Which biaxial strain in the (0001) plane gives ZrSnSeS3 (P3m1) the right mean nearest-neighbour distance

We want to find the biaxial strain in the (0001) plane at which ZrSnSeS3 (P3m1) has a mean nearest-neighbour distance of 2.5721 Å, give or take 0.0010 Å. To get there, we run MACE-MPA-0+D3(BJ) in MACE 0.3.16. The runs are limited to -3.6, -2.4, -1.2 and 0 %, with nothing in between.

At 0 %, the result is 2.5916 Å.

So far the result is too high. The physics helps here: stretching a crystal usually moves its atoms apart. Following that, we pick −1.2 %, which comes out at 2.5815 Å.

If you draw a straight line through the last two points, it reaches the target near −2.3 %. So we go to −2.4 %, the closest available, and get 2.5715 Å.

That's within the tolerance of the target, so we can stop here.

Here is the whole sequence of runs, first to last.

```
strain (%)  mean nearest-neighbour distance (Å)
0                                        2.5916
−1.2                                     2.5815
−2.4                                     2.5715
```